We screen 10 crystals that contain zinc for a formation energy of -2.9354 eV/atom, within 0.0700 eV/atom, calculating one candidate after another with r2SCAN+D3(BJ)-ATM in the unnamed code.

The volume per atom of each candidate is known from earlier calculations:

<table>
<tr><th>candidate</th><th>structure</th><th>volume per atom (Å³)</th></tr>
<tr><td>ZnAl2O4</td><td>spinel</td><td>9.4</td></tr>
<tr><td>CaMg2ZnCd2O6</td><td>Cm</td><td>14.0</td></tr>
<tr><td>ZnAlPS</td><td>R3m</td><td>19.8</td></tr>
<tr><td>ZnSnN2</td><td>P-6m2</td><td>14.6</td></tr>
<tr><td>MgZnS2</td><td>Pmc2_1</td><td>20.9</td></tr>
<tr><td>ZnIn2SnO6</td><td>P-6m2</td><td>12.6</td></tr>
<tr><td>Zn3Ga3SbAs2S3</td><td>Cm</td><td>22.0</td></tr>
<tr><td>Mg3Zn2O5</td><td>I4/mmm</td><td>9.4</td></tr>
<tr><td>Mg2Zn2SiSnO8</td><td>Imm2</td><td>10.4</td></tr>
<tr><td>MgZn2Cd3O6</td><td>P31m</td><td>13.8</td></tr>
</table>

Earlier results for crystals that contain zinc show that those with a larger volume per atom mostly have a higher formation energy, which guides the choice.

First, MgZnS2 is calculated: -1.3598 eV/atom.

This is too high, so a crystal with a smaller volume per atom is next: CaMg2ZnCd2O6, at 14.0 Å³. It gives -2.1117 eV/atom.

Too high, so we move to a smaller volume per atom: Mg2Zn2SiSnO8, with 10.4 Å³, gives -2.3276 eV/atom.

The result is too high. Next is ZnAl2O4, whose volume per atom is smaller (9.4 Å³), giving -2.9227 eV/atom.

This is within tolerance of the target, -2.9354 eV/atom, so this crystal is the one sought. The search took four runs.